# Reaching a set density in ZnTe (wurtzite) by varying the biaxial strain in the (11-20) plane

The question is which biaxial strain in the (11-20) plane gives ZnTe (wurtzite) a density of 5.51 g/cm³, to within 0.02 g/cm³. I answered it with PBEsol+D3 calculations in SIESTA. Runs are only available at -3, -1.5, 0, +1.5 and +3 %.

At 0 % the result is 5.70 g/cm³. Stretching a crystal usually lowers its density. With the current value too high, that points to +1.5 %, and the run there gives 5.61 g/cm³.

The last two runs, joined by a straight line, put the target near +3.2 %. The closest available, +3 %, gives 5.51 g/cm³. That is close enough, so the search stops after three runs.